Tuning the maximum zone-centre phonon frequency without LO shift of Al2NiCu (P4/mmm) by strain along [001] under uniaxial stress

For Al2NiCu (P4/mmm), the strain along [001] under uniaxial stress is sought at which the maximum zone-centre phonon frequency without LO shift equals 335.40 cm⁻¹ within a tolerance of 1.00 cm⁻¹. The maximum zone-centre phonon frequency without LO shift is calculated with PBEsol using VASP. Calculations are available only at 0, +1, +2 and +3 %.

Starting at 0 %, the calculation gives 355.98 cm⁻¹. A value that is too high at the very edge of the range leaves only one direction open. Accordingly, +2 % is tried next, with a result of 342.13 cm⁻¹. The last two results, joined by a straight line, point to about +3.0 %. The nearest available setting is used, at +3 %, and gives 335.48 cm⁻¹. The result meets the target of 335.40 cm⁻¹ within the tolerance, so the search stops after three runs.